The task is to find, among 10 crystals of space group R-3m that contain nitrogen, one whose Debye temperature is 769.4 K, within 20.0 K. Candidates are calculated one after another with MACE-MPA-0 in MACE. Here are the candidates with their known mean atomic masses:

```
candidate,mean atomic mass (u)
Y4GaN5,49.5
Sc4InN5,36.5
CrMoN2,44.0
MgGa2N2,38.4
YZrN2,52.0
Hf5Si4N,101.9
GaAlN2,31.2
Hf5C4N,95.5
MgTl2N2,92.2
Y4AlN5,45.3
```

We choose candidates with one rule in mind: in earlier results for crystals of space group R-3m that contain nitrogen, those with a higher mean atomic mass mostly had a lower Debye temperature. The first candidate is YZrN2, with a Debye temperature of 632.6 K. The result is below the target, which points to a crystal with a lower mean atomic mass. For GaAlN2, with a mean atomic mass of 31.2 u, the value obtained is 755.9 K. This crystal meets the target, and the search ends after two runs.